We looked for a crystal with a band gap of 3.130 eV, within 0.200 eV, among 10 crystals that contain indium. Each candidate was calculated in turn with HSE06 in VASP. The crystal structures had been relaxed beforehand with PBEsol.

The mean atomic mass of each candidate was already known and is listed in the following table.

```
candidate    structure  mean atomic mass (u)
In2BAs3           P3m1                    78
Al3InAs4         P-43m                    62
AlIn4Sb5          Imm2                   110
Sc2GaInO6          R-3                    37
In2HgSe4           I-4                   107
Y2ScInN4          C2/m                    49
InTe              Pnnm                   121
ScAlInN3          Imm2                    38
AlInO3             R3m                    38
Al3InSb2As2       Fmm2                    74
```

In choosing among the candidates, use was made of earlier results for crystals that contain indium: those with a higher mean atomic mass had mostly shown a smaller band gap.

The first candidate was Al3InAs4, whose band gap came out at 2.226 eV. This was too low, so a crystal with a lower mean atomic mass was taken next: Y2ScInN4, whose mean atomic mass was 49 u. It gave 1.986 eV. Contrary to the rule of thumb, Y2ScInN4 gave a value further from the target. The mean atomic mass was thus not the only factor, and the search continued. As the value was below the target, Sc2GaInO6 was calculated next, having a lower mean atomic mass, 37 u. It gave 5.084 eV. This was too high, so a crystal with a higher mean atomic mass was taken next: ScAlInN3, whose mean atomic mass was 38 u. It gave 3.242 eV. It was thus the crystal that had been looked for, with a result matching the target of 3.130 eV.